# Which strain along the line at right angles to a shortest lattice vector under uniaxial stress gives Ga3TeS2 (single layer) the wanted electron affinity

The electron affinity of Ga3TeS2 (single layer) was to be brought to 3.74 eV, within 0.01 eV, by choosing the strain along the line at right angles to a shortest lattice vector under uniaxial stress. Each run used HSE06@PBE in GPAW 26.7.0. All structures were taken from prior relaxations with PBE. Runs were possible only at 0, +0.75, +1.5 and +3 %.

The first run, at 0 %, gave 3.70 eV. The search opened at an extreme setting. The value there was under the target, so the next run moved inward to +1.5 %, which yielded 3.78 eV. A straight line through the two latest runs gave about +0.75 % for the target, so the next run was at +0.75 %, the closest available. It gave 3.74 eV. The run at +0.75 % gave 3.74 eV, which met the target of 3.74 eV. In total, three runs were made.